I want to find, among 14 crystals that contain indium, one with a formation energy of −0.563 eV/atom within 0.100 eV/atom. Each candidate is calculated separately with LDA in Quantum ESPRESSO.

Here is the volume per atom of each candidate as known from earlier calculations.

| candidate | structure | volume per atom (Å³) |
|---|---|---|
| ZnAlInO4 | R3m | 10.9 |
| La2GaInO6 | R-3 | 12.4 |
| GaIn3N4 | Cm | 13.9 |
| Ti2In | I4/mmm | 17.4 |
| TiInAu2 | Heusler | 17.1 |
| In3As2P | Imm2 | 26.5 |
| InSb | wurtzite | 33.4 |
| GaIn2AsP2 | P3m1 | 23.8 |
| InAg2Sb | Pmm2 | 20.4 |
| AlIn3N4 | Cm | 13.7 |
| ScInO3 | P3m1 | 11.2 |
| Al3InN4 | Cmmm | 9.2 |
| K2AlInTe4 | I-42m | 30.5 |
| In2AsP | I-42d | 26.0 |

I choose using a trend from earlier results for crystals that contain indium: where the volume per atom is larger, the formation energy is mostly higher as well.

1. My first choice is Al3InN4, which gives −1.104 eV/atom.
2. The value is too low, so the next candidate is AlIn3N4, with a larger volume per atom of 13.7 Å³. It yields −0.528 eV/atom.

This crystal is the answer, and I need no further candidates.